# Strain along [110] under uniaxial stress needed for a given band gap in Si4GeC5 (I-4)

The question here is at which strain along [110] under uniaxial stress the band gap of Si4GeC5 (I-4) reaches 1.261 eV, within 0.020 eV. It is answered with PBEsol calculations in VASP 6.6.1. For this question the available runs cover -3, -2, -1 and 0 % only.

Starting at 0 %, the calculation gives 1.357 eV. Too high at the extreme setting, so the next run moves inward. At -1 % the result is 1.254 eV. This meets the target of 1.261 eV within the tolerance, and the search is complete.